The biaxial strain in the (001) plane at which the Fermi velocity of Co2P (antifluorite) reaches 4.841 ×10⁵ m/s, within 0.020 ×10⁵ m/s, is determined from calculations with PBEsol in the unnamed plane-wave code. Runs are possible at 0, +0.75, +1.5 and +2.25 % only, and no other settings were considered.

The initial run is performed at +2.25 % and gives 4.594 ×10⁵ m/s. Since the value at the extreme setting used first was too low, the search was continued on the only remaining side, with +1.5 %. A value of 4.728 ×10⁵ m/s was obtained. The last two runs define a straight line that meets the target near +0.87 %. The closest setting that can be used is +0.75 %, which gives 4.845 ×10⁵ m/s. This result meets the target within the tolerance. The search was accordingly concluded, three runs having been made in all.